This section records a search for the biaxial strain in the (001) plane that brings the mean nearest-neighbour distance of Ba3ZrTi2O9 (P4/mmm) to 2.165 Å, with a tolerance of 0.001 Å. All runs use PET-MAD-S 1.6 in UPET. Calculations are available only at the following settings: -1, -0.5, 0, +0.5 and +1 %.

The search begins at -1 %, which gives 2.162 Å. The next run uses 0 % and gives 2.169 Å. This choice follows from the value so far being too low, since stretching a crystal usually moves its atoms apart. A straight line through the last two runs reaches the target at about -0.57 %. The nearest available setting is -0.5 %, which gives 2.165 Å. This value is acceptable, being within the tolerance, and the search concludes with three runs in all.